Strain normal to the plane of Si (P6_3/mmc) as a function of biaxial strain in the (10-10) plane

Which biaxial strain in the (10-10) plane gives Si (P6_3/mmc) a strain normal to the plane of 0.23 %, within 0.05 %? This is found by calculation, with PBEsol in GPAW. No setting other than -1, -0.5, +0.5 and +1 % can be run.

First run at −1 %: the result is 0.52 %. The value so far is too high. Since a crystal that is stretched in a plane usually gets thinner across it, the next setting is +0.5 %, on the side this points to. It gives −0.25 %.

On a linear estimate the target lies at about −0.44 %. The nearest setting that can be used is −0.5 %. It gives 0.25 %. The result is within the tolerance. The search is complete after three runs.